It is to be determined which of 15 crystals that contain arsenic reaches a minimum direct gap of 1.279 eV, with a tolerance of 0.070 eV. The calculations are run one candidate at a time in VASP 6.6.1, with rSCAN. All structures had been relaxed beforehand, with PBEsol.

For each candidate, the mean atomic mass is known beforehand. These values are listed here.

```
candidate    structure  mean atomic mass (u)
GaInAsP           P3m1                 72.61
FeAsS           P2_1/c                 54.28
Ba2ZnAs2          Ibam                 97.98
Ga3Sb2As         I-4m2                 87.94
AlIn3As2P2          Cm                 72.90
Ga2AsP              Cm                 61.34
AlIn2SbAs2        Imm2                 88.04
Al3Ga3InAs7         Cm                 66.38
AlGa4As3P2         R3m                 59.26
Al6AsP5             Pm                 32.64
PtAs2             Pa-3                114.97
Al2Ga3As5         Imm2                 63.77
Al4GaSbAs4         R3m                 59.91
Al2AsP             R3m                 39.96
Al2GaAsP2         P3m1                 43.43
```

Previous calculations on crystals that contain arsenic mostly show a smaller minimum direct gap for those with a higher mean atomic mass. The search was guided accordingly. The first candidate is Al2AsP, for which 2.606 eV is obtained. With the result above the target, Ga3Sb2As is calculated next, as its mean atomic mass of 87.94 u is higher. This yields 0.320 eV. Fitting a straight line to the last two results gives a mean atomic mass of about 67.81 u. So Al3Ga3InAs7 is next, at 66.38 u. Its result is 1.307 eV. The target of 1.279 eV is met by Al3Ga3InAs7, with 1.307 eV. Three runs were needed.